Calculations with PBE in Quantum ESPRESSO were run to find the biaxial strain in the (0001) plane that brought the mean nearest-neighbour distance of Pb2SbBr (P3m1) to 3.136 Å within 0.002 Å. Runs were restricted to -0.75, 0, +0.75 and +1.5 %.

A first calculation at 0 % returned 3.127 Å.

It was known that stretching a crystal usually moves its atoms apart. As the current value was too low, the search moved to +0.75 %, which gave 3.137 Å.

The tolerance was met, and the search ended here.

By interpolating between the runs, 3.136 Å itself corresponded to roughly +0.675 %.